Task: among 11 crystals of space group P3m1 that contain tin, find one with a density of states near the Fermi level of 0.486 states/eV per atom, within 0.010 states/eV per atom. Method: PBEsol. Program: Quantum ESPRESSO 7.5. One candidate per run. The crystal structures were relaxed beforehand with PBE, a different method. The mean atomic mass is already known for each candidate:

\begin{tabular}{lr}
\hline
candidate & mean atomic mass (u) \\
\hline
In2AuSn & 136.33 \\
Si4GeSnC4 & 35.17 \\
In2NiSn & 101.76 \\
Ge4SnC3 & 55.66 \\
CuAu2Sn & 144.05 \\
Si4SnPbC4 & 48.63 \\
HfTiSnN3 & 64.51 \\
CuAg2Sn & 99.50 \\
Ge3Sn2C3 & 61.42 \\
In2CuSn & 102.97 \\
CoCu2AuSn4 & 107.23 \\
\hline
\end{tabular}

Among crystals of space group P3m1 that contain tin, a higher mean atomic mass mostly goes with a higher density of states near the Fermi level, according to earlier results. We use this to choose the next candidate.

1. The search starts with Si4SnPbC4. Result: 0.183 states/eV per atom.
2. The last result is too low, so the search moves to a higher mean atomic mass. CoCu2AuSn4 (107.23 u) gives 0.442 states/eV per atom.
3. Below the target. Next candidate: In2AuSn, with a higher mean atomic mass of 136.33 u. Result: 0.486 states/eV per atom.

It meets the target of 0.486 states/eV per atom within the tolerance. The search stops after three runs.